The task is to find a strain along [100] under uniaxial stress for Li4PbSe2I2 (P4/mmm). At that strain along [100] under uniaxial stress, the volume per atom should be 28.09 Å³, within 0.01 Å³. Calculations with PET-MAD-S 1.6 in UPET 0.3.1 answer this. The settings at which a calculation may be performed are restricted to 0, +1.2, +2.4 and +3.6 %.

The first result is 27.80 Å³. It comes from the run at 0 %. So far the result was too low. It is known that stretching a crystal usually gives it more volume. That pointed to +2.4 % as the next setting. The run gave 27.99 Å³. Draw a straight line through the last two results. It meets the target near +3.7 %. The closest setting is +3.6 %, which gives 28.08 Å³. The target is 28.09 Å³, and this is within the tolerance. We stop here.